Which of 10 films that contain zinc has a band gap of 2.0 eV, within 0.1 eV? To find out, the band gap is calculated with LDA in VASP for one candidate at a time. Each candidate has a mean nearest-neighbour distance known from earlier calculations. These values appear in the following table.

\begin{tabular}{lrrr}
\hline
candidate & crystal structure & film & mean nearest-neighbour distance (Å) \\
\hline
ZnSe(110) & zinc blende & 9.8 Å & 2.38 \\
MgZn2S3(010) & Cm & 11.5 Å & 2.29 \\
ZnCu3(11-20) & R-3m & 7.6 Å & 2.43 \\
ZnSnO3(001) & C2/m & 11.6 Å & 1.93 \\
MgZnO2(11-20) & R3m & 4.8 Å & 1.87 \\
Li3Zn5Ag2(001) & – & 7 Å, Ag at the surface & 2.57 \\
Zn3Al8In4Pt3(100) & – & 9 Å, In at the surface & 2.55 \\
Mg3ZnS4(110) & P4/mmm & 5.1 Å & 2.46 \\
ZnCdHgS3(010) & Imm2 & 5.9 Å & 2.38 \\
MnZnSe2(001) & – & 10 Å, Zn at the surface & 2.55 \\
\hline
\end{tabular}

Previous results for films that contain zinc indicate that a larger mean nearest-neighbour distance mostly comes with a smaller band gap. Candidates are chosen with this in mind.

We begin with ZnCdHgS3(010), which gives 1.3 eV. With the last value too low, ZnSnO3(001) is taken next, as its mean nearest-neighbour distance (1.93 Å) is smaller. The calculation yields 1.7 eV. Being too low, the value points to a smaller mean nearest-neighbour distance. Accordingly, MgZnO2(11-20) (1.87 Å) is calculated next, giving 2.0 eV. Here the target of 2.0 eV is met, and the crystal in question has been found after three runs.